Which of 9 crystals that contain silicon has an effective electron mass of 0.53 mₑ within 0.02 mₑ? Effective electron mass is calculated one candidate at a time with PBEsol in SIESTA. The structures used had been relaxed with HSE06.

Known minimum direct gaps of the candidates, taken from earlier calculations, are listed below.

| candidate | structure | minimum direct gap (eV) |
|---|---|---|
| Hf3Si3N8 | C2 | 1.758 |
| Si3Sn3N8 | C2 | 1.581 |
| MgAg2SiTe4 | I-4 | 0.970 |
| CdAg2SiTe4 | I-42m | 0.301 |
| ZnAg2SiTe4 | I-4 | 0.717 |
| SrSiO3 | cubic perovskite | 3.588 |
| Si2N2O | Cmc2_1 | 5.149 |
| ZnSiN2 | Pna2_1 | 3.929 |
| Si3Ge3N8 | C2 | 3.238 |

For crystals that contain silicon, earlier results link a larger minimum direct gap mostly to a larger effective electron mass. The choice of candidates follows this.

Starting with ZnSiN2: effective electron mass 0.35 mₑ. Since the result falls short, the next pick has a larger minimum direct gap: Si2N2O at 5.149 eV, yielding 0.52 mₑ. Match found after two runs: this crystal meets 0.53 mₑ within tolerance.